# Searching crystals of three elements for a given band gap

Question: which of 11 crystals of three elements has a band gap of 3.02 eV, within 0.20 eV? Band gap was calculated one candidate at a time with PBE0@PBE in GPAW. The structures had been relaxed with PBEsol beforehand. Known beforehand for each candidate is its mean atomic mass:

| candidate | mean atomic mass (u) |
|---|---|
| AlIn3Sb4 (Pmm2) | 107 |
| HfGeO4 (Pc) | 53 |
| GeSnS4 (I-4) | 53 |
| Sr2SO (R-3m) | 56 |
| KAsO2 (Pbcm) | 37 |
| OsSbSe (P2_1/c) | 130 |
| KTlBr2 (P-3m1) | 101 |
| Mg6SeS5 (P3m1) | 32 |
| Zn2TeSe (R3m) | 84 |
| AlPO4 (C222_1) | 20 |
| TaAlO4 (I4_1md) | 45 |

Earlier results for crystals of three elements show that those with a higher mean atomic mass mostly have a smaller band gap. That guides the choice here. The calculated band gap of Mg6SeS5, the first candidate, is 4.46 eV. Since the value is too high, a higher mean atomic mass is needed. Sr2SO, with 56 u, gives 4.25 eV. Above target, so the next candidate has a higher mean atomic mass: Zn2TeSe at 84 u. It gives 2.15 eV. Result after three runs: no hit. Based on the values so far and the search rule, the crystal being sought should have a mean atomic mass between 56 u and 84 u, but none of the untried candidates falls in that range. Closest was Zn2TeSe at 2.15 eV.